Locating the biaxial strain in the (0001) plane at which BN (wurtzite) reaches a set minimum direct gap

The aim is to find the biaxial strain in the (0001) plane at which BN (wurtzite) has a minimum direct gap of 8.16 eV, to within 0.02 eV. Calculations use PBEsol in Quantum ESPRESSO. Only the settings -0.75, 0, +0.75 and +1.5 % can be computed, and the search is restricted to them.

The first run, at 0 %, gives 8.26 eV.

The first value is too high, and one point gives no direction. The run at +0.75 % returns 8.15 eV.

This is within the tolerance, so the search stops here.